Using LDA in CP2K, runs at several settings of the thickness of a film with (11-20) faces are made until the minimum direct gap of RbSbF6 (R-3) lies within 0.02 eV of 5.13 eV. The structures used here had been relaxed with r2SCAN in a previous step. The available settings are limited to 3.9, 7.7, 11.6 and 15.5 Å.

We start at 11.6 Å, which gives 5.01 eV. The value is below the target. Since a single run gives no direction, a second run follows at 15.5 Å, with 4.95 eV. The value moved away from the target. A run on the other side, at 7.7 Å, gives 5.14 eV. This run is within the tolerance, and the search concludes after three runs.